For H4SeC7 (Pbca), the pressure that brings the volume per atom to 9.42 Å³ within 0.09 Å³ was sought through calculations with r2SCAN+rVV10 in the unnamed plane-wave code. Runs are restricted to the settings 0, 1, 2 and 4 GPa.

The first run, at 0 GPa, gave 11.26 Å³.

The result up to this point was too high. This, together with the fact that pressure lowers the volume per atom, led to 1 GPa being calculated next, and 10.51 Å³ was obtained.

A straight line through the last two runs reaches the target at about 2.5 GPa. The nearest available setting, 2 GPa, gave 10.03 Å³.

A linear estimate from the last two runs places the target near 3.3 GPa. The run was made at 4 GPa, the closest setting available, and gave 9.40 Å³.

With this, the target was reached to within the tolerance after four runs in total.